Searching crystals of three elements for a target minimum direct gap

Using HSEsol in VASP, we look through 11 crystals of three elements one by one for a minimum direct gap of 2.9 eV, within 0.1 eV. The geometries used here come from an earlier relaxation with PBEsol. The following table lists the candidates together with their mean atomic mass, known beforehand.

| candidate | structure | mean atomic mass (u) |
|---|---|---|
| Zn6Se5S | P3m1 | 68.27 |
| BaZn2P2 | P-3m1 | 66.01 |
| LiAuTe | P6_3/mmc | 110.50 |
| Mg6Te5Se | Cm | 71.90 |
| ScBi3O6 | P3m1 | 76.79 |
| In2AsP | R3m | 83.88 |
| CuRhO2 | R-3m | 49.61 |
| Mg2SiS4 | spinel | 29.28 |
| ScInO3 | R-3 | 41.55 |
| La2SO2 | P-3m1 | 68.38 |
| MgHg2Te3 | I-4m2 | 134.71 |

Earlier results for crystals of three elements show that those with a higher mean atomic mass mostly have a smaller minimum direct gap, which guides the choice. The search begins with ScInO3, giving 5.0 eV. This is above the target, so we move to a crystal with a higher mean atomic mass, namely In2AsP (83.88 u), which gives 0.8 eV. The linear estimate from the last two results is a mean atomic mass of about 62.72 u. The closest remaining candidate is BaZn2P2, at 66.01 u, which gives 1.6 eV. Too low, then, so we look for a lower mean atomic mass and pick CuRhO2 (49.61 u). The result is 3.0 eV. That makes this the crystal we were after, and the search is complete.